Reaching a wanted band gap in KZr2BiO6 (Pmm2): a scan of the strain along [010] under uniaxial stress

The aim is to find the strain along [010] under uniaxial stress at which the band gap of KZr2BiO6 (Pmm2) reaches 2.98 eV, within 0.01 eV. Calculations with PBE in CP2K 2026.2 are used to answer this. At settings other than 0, +1.2, +2.4 and +3.6 %, no runs could be done.

We start at 0 %, which gives 3.00 eV.
With the first run at the limit of the range and its value too high, only the settings on the far side were left to try. +2.4 % came next and gave 2.89 eV.
With the target between the values at 0 % and +2.4 %, the next setting is +1.2 %, which gives 2.94 eV.
The search ended without a match. Between the adjacent settings 0 % and +1.2 % the result passes 2.98 eV, but neither setting is within the tolerance. The best is 0 %, with 3.00 eV, and a straight line between the two points reaches the target at about +0.4 %.